Question: which of 10 crystals of four elements has an effective electron mass of 2.4 mₑ, within 0.1 mₑ? Effective electron mass was calculated one candidate at a time with LDA in GPAW. Geometries come from an earlier relaxation with rev-vdW-DF2.

Known minimum direct gaps from earlier calculations, per candidate:

| candidate | structure | minimum direct gap (eV) |
|---|---|---|
| HfSn2SeS5 | P3m1 | 1.044 |
| W2Mo2Te7Se | P3m1 | 0.778 |
| MgTi2GeO6 | R3 | 2.003 |
| Sn4TeSeS2 | Pm | 0.727 |
| GeSnPCl | Pmn2_1 | 1.180 |
| AgBiTeCl2 | Cmcm | 1.498 |
| Mg2CdSnO4 | Pm | 0.968 |
| Ge8Te2Se3S3 | Pm | 0.323 |
| Ge8Te2Se5S | Pm | 0.592 |
| MoSiH4N2 | Amm2 | 1.503 |

In crystals of four elements, the minimum direct gap and effective electron mass have mostly moved together in earlier results: a larger minimum direct gap, a larger effective electron mass. That is used to pick the next candidate. The first run, for Sn4TeSeS2, gives 0.2 mₑ. The result is too low. MgTi2GeO6, whose minimum direct gap is 2.003 eV and so larger, gives 2.4 mₑ. That is close enough to 2.4 mₑ to be within the tolerance, so this crystal is the one sought.